The task is to bring the volume per atom of WSnO5 (Pm) to 14.190 Å³, within 0.030 Å³, by changing the biaxial strain in the (010) plane. Each run is a PBE calculation in SIESTA 5.4.2. Only a fixed set of settings can be used. These are 0, +0.75, +1.5 and +2.25 %.

The first setting is +2.25 %. It gives 14.383 Å³.
With the value too high, and knowing that stretching a crystal usually gives it more volume, we choose +1.5 %. This run gives 14.210 Å³.
It is within the tolerance. So two runs were enough to reach the target.